### Density of MoP (WC type) as a function of biaxial strain in the (10-10) plane

For MoP (WC type), the aim is a density of 7.239 g/cm³ within 0.020 g/cm³, reached by varying the biaxial strain in the (10-10) plane. The runs use PBE in VASP 6.6.1. Calculations are available only at the settings -2, -1, 0, +1 and +2 %.

Starting at +2 %, the calculation returns 7.077 g/cm³. Physical reasoning fixes the next step. The present value is too low, and stretching a crystal usually lowers its density, so the search continues with +1 %, giving 7.163 g/cm³. By a linear estimate through the last two points, the target lies at about +0.1 %. The next run therefore uses 0 % and gives 7.251 g/cm³. The target of 7.239 g/cm³ is thereby met within the tolerance, and the search ends after three runs.